For ZnSe (zinc blende), the thickness of a film with (110) faces is to be found at which the band gap comes to 1.83 eV, with a tolerance of 0.01 eV. The runs are done with PBE in GPAW 26.7.0 with local orbitals. Prior to these calculations, the structures were relaxed with PBEsol. Only the settings 6, 8, 10 and 11.9 Å can be used for the runs.

At 10 Å, a value of 1.90 eV is found in the first run. This is too high, and with one run it is not yet known which way to go. A second run is made at 11.9 Å, giving 1.83 eV. The target of 1.83 eV is met at 11.9 Å, with 1.83 eV. Two runs were needed.